We seek the biaxial strain in the (111) plane at which BaS (rock salt) has an in-plane stress of 0.7 GPa, within 0.1 GPa. The calculations use PBE in CP2K. The search is limited to the settings -1.5, -0.75, +0.75 and +1.5 %.

We start at −0.75 %. The result is −0.6 GPa. The value so far is too low. We know that more stretching needs more tensile stress. The next setting is therefore +1.5 %. It gives 1.0 GPa. A linear estimate puts the target at about +1.08 %. The closest setting we can use is +0.75 %. This yields 0.5 GPa. Setting +0.75 % and setting +1.5 % sit next to each other. Their results enclose 0.7 GPa. Neither is within the tolerance. We report +0.75 %, which gives 0.5 GPa. The target would be reached at about +1.05 % by linear interpolation.

The runs are summarized in the following table. They appear in the order in which they were carried out.

| strain (%) | in-plane stress (GPa) |
|---|---|
| −0.75 | −0.6 |
| 1.5 | 1.0 |
| 0.75 | 0.5 |